This entry records the search for the biaxial strain in the (001) plane at which the density of Zr4CN3 (Pm-3m) reaches 7.482 g/cm³, within 0.040 g/cm³. Each run is a PBEsol calculation performed in VASP. Calculations are available only at the following settings: -4.5, -3, -1.5 and 0 %.

At 0 %, the initial calculation yields 7.224 g/cm³. So far the result is too low. It is known that stretching a crystal usually lowers its density. The search therefore moves to -3 %, which yields 7.588 g/cm³. A straight line through the last two runs reaches the target at about -2.1 %. The nearest available setting is -1.5 %, which gives 7.404 g/cm³. Between the neighbouring settings -3 % and -1.5 % the result passes the target of 7.482 g/cm³, but neither setting comes within the tolerance. The setting -1.5 % gives the closest value, 7.404 g/cm³. Interpolating linearly, the target would be reached at roughly -2.1 %.